# Target formation energy: a search over crystals that contain iodine

The aim is to find, among 9 crystals that contain iodine, one with a formation energy of -0.91 eV/atom ± 0.05 eV/atom. Candidates are calculated one by one with r2SCAN in the unnamed code. Earlier calculations give the mean nearest-neighbour distance for each candidate. These values are listed below.

| candidate | mean nearest-neighbour distance (Å) |
|---|---|
| KAs4IO6 (P6/mmm) | 2.07 |
| In2Ag2IBr2Cl (P4mm) | 2.86 |
| Na3SI (Pm-3m) | 2.86 |
| K3I2Cl (P-3m1) | 3.37 |
| SnP2H5CI3 (Amm2) | 1.85 |
| K4ICl3 (Pm-3m) | 3.28 |
| Bi4IBr3O4 (Pm) | 2.47 |
| Cs2Pb2I3Br3 (Pmmm) | 3.28 |
| Cs2AuAsI6 (P4/mmm) | 3.11 |

Among crystals that contain iodine, earlier results link a larger mean nearest-neighbour distance to a lower formation energy in most cases. We use this to choose. A first calculation on Cs2Pb2I3Br3 gives -1.44 eV/atom. To bring the value up, a crystal with a smaller mean nearest-neighbour distance is chosen. This is In2Ag2IBr2Cl (2.86 Å), which gives -0.62 eV/atom. Drawing a straight line through the last two results gives a mean nearest-neighbour distance near 3.01 Å. Next is Cs2AuAsI6, with 3.11 Å. It gives -0.93 eV/atom. This crystal matches the target. No further candidates are needed.